Sought: a crystal among 16 crystals that contain phosphorus with a minimum direct gap of 3.7 eV, to within 0.1 eV. Calculations use PBEsol in VASP, one candidate after another. Each candidate's volume per atom is known from earlier calculations and appears in the following table.

```
candidate,structure,volume per atom (Å³)
Ga4SbAsP2,Pmm2,22.64
BaPCl,I4mm,30.26
B3Sb2P,P3m1,15.78
Ga4InP5,I-4m2,21.09
In3BP4,P-43m,21.17
Au4PF,P-43m,21.90
AlPO4,P-42_1m,8.07
AgPN2,I-42d,10.87
AlGaSbP,Pmm2,24.34
Al2Ga5As6P,R3m,22.39
Al2Ga3Sb3P2,Imm2,25.10
Al3GaAs3P,Pm,22.21
Al3GaP4,Cc,20.39
GaAsP2Se6,P2_1,23.74
In5AsP4,Cm,25.94
Ga4As3P,P-4m2,22.00
```

The choice rests on earlier results for crystals that contain phosphorus, in which a larger volume per atom mostly comes with a smaller minimum direct gap. Calculated first, In5AsP4 gives a minimum direct gap of 0.3 eV. That lies below the target. Choosing a smaller volume per atom leads to AlPO4, at 8.07 Å³, which gives 3.7 eV. This crystal is the one that was looked for, so the search ends here.